On the choice of pressure that gives SrPbAsI (Pmm2) a desired lattice parameter a

We ask what pressure brings the lattice parameter a of SrPbAsI (Pmm2) to 4.21 Å, allowing a deviation of 0.01 Å. The answer is sought through calculations with PBEsol in Quantum ESPRESSO. At our disposal are runs at the settings 0, 0.5, 1, 1.5 and 2 GPa and at no others, and it is within this set that the answer has to be found.

At 0 GPa, the starting point, the result is 4.33 Å.
It is known that pressure usually shortens the lattice parameters. With the current value too high, this fixes the side on which the search must continue, and the run with 1 GPa returned 4.25 Å.
A straight line through the last two runs reaches the target at about 1.50 GPa. The nearest available setting is 1.5 GPa, which gives 4.21 Å.
With this value inside the tolerance, the search comes to an end.